**Screening of crystals that contain cadmium for a target band gap**

Sought: a crystal, out of 16 crystals that contain cadmium, whose band gap is within 0.100 eV of 3.787 eV. Method: PBE+D3(BJ). Program: VASP 6.6.1. One candidate per run. The formation energy of each candidate, known from earlier calculations, is listed below.

```
candidate   structure  formation energy (eV/atom)
TiCdCl2O2        Pmm2                      −1.899
CdBrCl             Cm                      −1.123
CdHgBr4         P-4m2                      −0.813
CdSe         P6_3/mmc                      −0.455
CdPtCl6          R-3m                      −0.726
In2CdSnO6       P-6m2                      −1.356
MgCdI2Br2        Pmm2                      −1.175
CdHgI2Br2        Pmm2                      −0.751
MgZn2CdTe4      P-4m2                      −0.463
CdCuO2         P2_1/m                      −0.736
CdTe             P3m1                      −0.037
Cd2HgTeS2        P3m1                      −0.412
MnCdAsCl        P-6m2                      −0.196
Cd2SbPTe6          Cm                      −0.010
CdCuSnO3         P4mm                      −0.876
MgCd2Cl6        P-31m                      −1.449
```

For crystals that contain cadmium, earlier results indicate that the band gap is mostly smaller when the formation energy is higher. This is used to select candidates.

The first candidate is CdTe. Its band gap comes out as 0.636 eV. Below target, so the next choice is MgCd2Cl6, with a lower formation energy of −1.449 eV/atom. It yields 3.738 eV. This is within the tolerance of the target, so this crystal is the one sought.